Searching among crystals that contain indium for a target minimum direct gap

Among 13 crystals that contain indium, a crystal is sought with a minimum direct gap of 1.361 eV, within a tolerance of 0.080 eV. The minimum direct gap of each candidate is calculated in turn with RPBE, using GPAW. Prior to these calculations, all structures were relaxed with PBEsol.

For each candidate, the mean atomic mass is already available and is listed below.

| candidate | structure | mean atomic mass (u) |
|---|---|---|
| AlGaIn2O6 | R3 | 42 |
| GaIn2P3 | P3m1 | 65 |
| AlGa5In2P8 | P3m1 | 53 |
| ScInSiSnO7 | P1 | 38 |
| GaInTeS | Pmn2_1 | 86 |
| AlInBN3 | P2_1 | 32 |
| LiInAsCl | R3m | 58 |
| In2O3 | R-3c | 56 |
| AlGaInN3 | P3m1 | 42 |
| ScAl2In3N6 | P31m | 44 |
| InAgAsCl | R3m | 83 |
| GaIn4AsP4 | Cm | 73 |
| AlIn2P3 | Imm2 | 58 |

For crystals that contain indium, earlier results suggest that a higher mean atomic mass usually accompanies a smaller minimum direct gap, and the candidates are chosen with this in mind.

1. The first calculation, for GaIn4AsP4, gives a minimum direct gap of 0.609 eV.
2. This result is too low, so a crystal with a lower mean atomic mass is taken next: LiInAsCl, with a mean atomic mass of 58 u. It gives 1.129 eV.
3. A linear estimate from the last two results suggests a mean atomic mass of roughly 51 u. Among the candidates left, AlGa5In2P8 (53 u) is nearest, and its calculation yields 0.879 eV.
4. With AlGa5In2P8, the result moves away from the target, in contrast to what the rule of thumb suggests. Since the mean atomic mass is clearly not decisive by itself, the search is continued. Since the value falls short of the target, the next candidate should have a lower mean atomic mass. The choice falls on ScAl2In3N6 (44 u), which gives 1.440 eV.

The search thus concludes with ScAl2In3N6, whose value of 1.440 eV meets the target.